### Log: screening crystals that contain cadmium by Young's modulus

I am searching 15 crystals that contain cadmium for a Young's modulus of 75.43 GPa, within 4.00 GPa, calculating one candidate at a time with PBEsol in VASP. The mean nearest-neighbour distance for every candidate is known from previous runs. Here they are:

\begin{tabular}{lrr}
\hline
candidate & structure & mean nearest-neighbour distance (Å) \\
\hline
ZnCdRh4O8 & F-43m & 2.04 \\
ZnCd3Se4 & Pm & 2.54 \\
Na4MgCdCl8 & P2/m & 2.62 \\
Zn4CdS5 & R3m & 2.34 \\
Cd2AsP3 & C2 & 2.35 \\
InCdBiTe & R3m & 2.86 \\
CdNi3C & Pm-3m & 2.06 \\
MgZnCd2S4 & P3m1 & 2.42 \\
RbCdSb & P4/nmm & 3.18 \\
BeCd3TeSe3 & P3m1 & 2.51 \\
Cd4HgSe5 & I-4 & 2.64 \\
Cd4Te3S & P-43m & 2.66 \\
MgZn2CdSe4 & P3m1 & 2.49 \\
Zn2CdTe2Se & P3m1 & 2.57 \\
CdAg2S2 & P-3m1 & 2.64 \\
\hline
\end{tabular}

Previous results for crystals that contain cadmium link a larger mean nearest-neighbour distance with a lower Young's modulus in most cases, and I choose the next candidate with that in mind.

The first candidate is MgZnCd2S4, and its Young's modulus comes out as 53.06 GPa. Too low. I moved to Zn4CdS5, whose mean nearest-neighbour distance is smaller (2.34 Å), and got 77.24 GPa. That matches 75.43 GPa within tolerance, so I have my crystal.